Which of the 8 films that contain sulfur has an electron affinity of 2.203 eV, to within 0.060 eV? Calculations with PBE+D4 in CP2K answer this, taking one candidate at a time.

The table lists the band gap of each candidate as obtained in earlier calculations.

```
candidate          crystal structure                    film  band gap (eV)
Cd2HgSeS2(11-20)                P3m1                   6.3 Å            1.4
CaSO4(110)                     F-43m                  12.0 Å            4.6
Li2In2SeS3(11-20)                  –  8 Å, Se at the surface            2.2
Li2In2TeS3(11-20)                  –  8 Å, Te at the surface            1.8
Li2In2S3O(11-20)                   –   8 Å, O at the surface            2.3
Cd3Se2S(110)                       –  13 Å, S at the surface            1.1
Li4SeS(11-20)                   R-3m                  10.4 Å            3.2
LiInS2(11-20)                      –   8 Å, S at the surface            2.4
```

For films that contain sulfur, earlier results indicate that the electron affinity is mostly smaller where the band gap is larger. The search uses this as a guide.

Starting with Li2In2S3O(11-20), the calculated electron affinity is 3.513 eV.

The result exceeds the target. The next candidate has a larger band gap: Li4SeS(11-20) (3.2 eV), giving 2.168 eV.

With this result the crystal matches the target of 2.203 eV within the tolerance, and the search stops.